The aim is to find, among 11 films with (100) faces, one with a minimum direct gap of 1.956 eV to within 0.100 eV. Each candidate was calculated in turn with PBEsol in the unnamed plane-wave code. The table gives the mean nearest-neighbour distance of each candidate, taken from earlier calculations.

```
candidate       crystal structure    film  mean nearest-neighbour distance (Å)
ZrTiO4(100)                Pmn2_1   7.8 Å                                1.849
Ga3Bi2P(100)                 Imm2   8.5 Å                                2.474
Al2In2S5O(100)                 C2   4.5 Å                                2.265
Ga2In3As5(100)               Imm2   6.3 Å                                2.519
Cd3SeS2(100)                 Imm2   4.2 Å                                2.465
Sc2O3(100)                   C2/m   5.6 Å                                2.021
Ba2Cu2O3(100)                C2/m  19.4 Å                                1.974
KAgSb2S4(100)                  C2   6.8 Å                                2.516
BaAgSeF(100)               P4/nmm   6.5 Å                                2.554
ZnCd2S3(100)                   C2  12.0 Å                                2.369
Cu2GeSe2S(100)             Cmc2_1   5.8 Å                                2.269
```

Going by earlier results for films with (100) faces, candidates with a larger mean nearest-neighbour distance should mostly have a smaller minimum direct gap, so the choice is made on that basis.

1. The first candidate is Sc2O3(100), with a minimum direct gap of 3.806 eV.
2. Too high. A larger mean nearest-neighbour distance should help, so Cd3SeS2(100) (2.465 Å) comes next, giving 2.021 eV.

This meets the target of 1.956 eV, so it is the crystal in question.